## A target substitution energy among chlorine-doped crystals

Among 11 chlorine-doped crystals, we search for one with a substitution energy of -0.53 eV within 0.10 eV. Candidates are computed one by one using r2SCAN in the unnamed plane-wave code.

Previously calculated values of the distance to the site's neighbours for all candidates are collected in the table that follows.

```
candidate,crystal structure,defect,mean distance to neighbours (Å)
Pb3TeS2,P-3m1,"Cl-doped, cell of 24 atoms",3.23
Mo6SnS8,R-3,"Cl-doped, cell of 30 atoms",2.47
Zn2CdS3,I-4m2,"Cl-doped, cell of 30 atoms",2.64
LaMo6S8,R-3,"Cl-doped, cell of 30 atoms",2.60
Zr2SnC,P6_3/mmc,"Cl-doped, cell of 32 atoms",2.51
PbSe,rock salt,"Cl-doped, cell of 32 atoms",3.19
CaCu2O3,Pmmn,"Cl-doped, cell of 48 atoms",2.13
CoSbS,P2_13,"Cl-doped, cell of 48 atoms",2.48
Mg3Pb4Se4S3,R3m,"Cl-doped, cell of 42 atoms",3.02
WMoN2,P6_3/mmc,"Cl-doped, cell of 32 atoms",2.36
Th3YP8,Pm,"Cl-doped, cell of 24 atoms",3.09
```

The choice of candidates relies on a trend from earlier results for chlorine-doped crystals: a larger distance to the site's neighbours mostly goes with a lower substitution energy.

1. We begin with Cl-doped PbSe, obtaining -0.14 eV.
2. A larger distance to the site's neighbours is needed, and Cl-doped Pb3TeS2 (3.23 Å) is calculated next, returning -0.55 eV.

This crystal is the one sought, and the search ends after two runs.